r2SCAN+D3(BJ) calculations in VASP 6.6.1 locate the share of Te replaced by S that gives Hf3Te2 (I4/mmm) a density of states near the Fermi level of 0.416 states/eV per atom, within 0.004 states/eV per atom. The available runs cover 0, 5.56, 10 and 25 % and no settings in between.

A first calculation at 5.56 % returns 0.484 states/eV per atom. That lies above the target. One run cannot show which way to move, so the next run goes to 0 % and gives 0.501 states/eV per atom. A straight line through the last two runs reaches the target at about 27.8 %. The nearest available setting is 25 %, which gives 0.419 states/eV per atom. That meets the target of 0.416 states/eV per atom within the tolerance, and the search stops.